# Picking from crystals of space group C222 that contain oxygen the crystal closest to a target minimum optical phonon frequency

Which of these 9 crystals of space group C222 that contain oxygen has a minimum optical phonon frequency of 71.7 cm⁻¹, within 2.0 cm⁻¹? We find out by calculating one candidate after another with PET-OMat-S in UPET 0.3.1.

The table lists the bulk modulus of every candidate, taken from earlier calculations.

| candidate | bulk modulus (GPa) |
|---|---|
| HfTi2NbO8 | 177 |
| Zr3HfO8 | 175 |
| HfV2O6 | 12 |
| ZrHf3O8 | 183 |
| Hf3WO8 | 184 |
| HfNb2O6 | 65 |
| ZrTi2NbO8 | 174 |
| HfTa2VO8 | 153 |
| HfVMo2O8 | 172 |

In earlier results for crystals of space group C222 that contain oxygen, bulk modulus and minimum optical phonon frequency mostly rise together: a higher bulk modulus, a higher minimum optical phonon frequency. That tells us where to look.

The first crystal calculated is HfV2O6. Result: 67.9 cm⁻¹. Below target. Next is HfNb2O6, with a higher bulk modulus of 65 GPa. Result: 64.9 cm⁻¹. HfNb2O6 went the wrong way, against the rule of thumb. The bulk modulus does not decide everything. We continue. Since that is too low, we pick a crystal with a higher bulk modulus, namely HfTa2VO8 at 153 GPa. It gives 72.1 cm⁻¹. This is the crystal that was sought, with a value matching 71.7 cm⁻¹.